Tuning the minimum direct gap of GaSe (P-6m2) by number of layers

At which number of layers does GaSe (P-6m2) have a minimum direct gap of 1.428 eV, to within 0.050 eV? We address this with LDA calculations in SIESTA. All calculations start from structures that PBE+D3(BJ) had already relaxed. Calculations could be carried out at 1, 2, 3 and 4 layers and at no other settings.

At 4 layers, the calculation yields 1.006 eV. Since the first setting lies at one end of the range, a result that is too low leaves only one side open. The search moves to 2 layers. This run gives 1.455 eV. The result falls within the tolerance. In total, the search took two runs.